For YN (rock salt), the strain along [110] under uniaxial stress giving a mean nearest-neighbour distance of 2.385 Å within 0.002 Å is located with PBEsol calculations in GPAW. Calculations can be carried out only at -4.5, -3, -1.5 and 0 %.

The calculation at 0 % yields 2.424 Å. It is known that stretching a crystal usually moves its atoms apart. With the current value too high, -1.5 % was therefore chosen next, and 2.410 Å was obtained.

Linear estimation from the last two runs gives about -4.2 %. The run is made at -4.5 %, the closest available, with the result 2.385 Å. The search ends at -4.5 %, where 2.385 Å is obtained, meeting the target of 2.385 Å after three runs.